# Band gap screening of crystals that contain silicon against a target value

Among 8 crystals that contain silicon, one is sought whose band gap equals 2.42 eV to within 0.10 eV. Calculations with r2SCAN+D3(BJ) in the unnamed plane-wave code are made for a single candidate at a time. Note on method: the structures were relaxed with PBE ahead of, and independently of, the calculations reported here. The search is guided by the mean atomic mass, which is already known for all candidates:

```
candidate,structure,mean atomic mass (u)
SnSiO4,Cmmm,35.1
SiC,R3m,20.0
SrCaSi,Pnma,51.9
Si4Ge4SnC,Imm2,53.4
K2BaSi4,Ima2,46.8
Si3Ge4Sn2C,Cm,62.4
SiSn,Amm2,73.4
Zr3SiO8,Pmm2,35.8
```

In earlier work on crystals that contain silicon, those with a higher mean atomic mass were mostly found to have a smaller band gap. Candidates are picked with this in mind.

The search starts with Si3Ge4Sn2C, which gives 0.00 eV. The value falls short of the target, so the next candidate should have a lower mean atomic mass. SnSiO4, at 35.1 u, gives 2.51 eV. That matches the target of 2.42 eV to within tolerance, so this crystal is the one sought, found after two runs.